Among 13 crystals of three elements, we look for one with an effective electron mass of 1.31 mₑ, to within 0.04 mₑ. Candidates are calculated one after another with r2SCAN in the unnamed code.

Table: minimum direct gap for each candidate, taken from earlier calculations.

```
candidate  structure  minimum direct gap (eV)
Be5CdTe6        P31m                     2.75
MgCdO2         I-42d                     1.67
LuVO4       I4_1/amd                     3.32
ScSbO4           I-4                     4.36
Sr3Sn2O7      I4/mmm                     3.45
ZnHgSe2       Pna2_1                     0.51
LiBiO3           R-3                     1.95
Al3InN4         P3m1                     1.86
CdPbTe2       Pmc2_1                     1.82
Al6BiSb5       P-4m2                     1.43
Cd2P2O7         C2/m                     4.30
ScInO3          R-3c                     2.56
GaInP2        Pmn2_1                     1.46
```

Among crystals of three elements, a larger minimum direct gap mostly goes with a larger effective electron mass, as earlier results show. The search uses this to pick candidates.

First comes Al6BiSb5, whose effective electron mass is 0.35 mₑ. Below the target: the next choice is ScSbO4, with a larger minimum direct gap of 4.36 eV, giving 1.30 mₑ. Its value matches the target of 1.31 mₑ within the tolerance, so this is the crystal we were looking for.